At which share of Ge replaced by Ga does SiGe3 (Cm) reach a lattice parameter b of 3.962 Å, to within 0.001 Å? This is settled by PET-OMAD-S calculations run in UPET. Available settings for the runs: 0, 3.7, 5.56 and 11.11 %, and no others.

First run at 11.11 %: 3.927 Å. Undershoot on run one, taken at the limit of the settings. Moving inward to 3.7 %, the value is 3.960 Å. Still short of the target, though the direction was right. Next is 0 %, with 3.962 Å. This meets the tolerance. Search finished.